### Adjustment of the biaxial strain in the (0001) plane to reach a chosen mean nearest-neighbour distance for Ru4Si3Ge (R3)

For Ru4Si3Ge (R3), we look for the biaxial strain in the (0001) plane giving a mean nearest-neighbour distance of 2.402 Å, accepting results within 0.001 Å. The calculations use PBEsol in ABINIT. Calculations can be carried out only at 0, +0.5, +1 and +1.5 %, so any answer is restricted to these settings.

Starting at +1.5 % gives a value of 2.407 Å. Because stretching a crystal usually moves its atoms apart and the current value is too high, the workflow selects +0.5 % as the next setting. It returns 2.401 Å.

This lies within the tolerance, so the search ends. For reference, interpolating between runs places exactly 2.402 Å at around +0.667 %.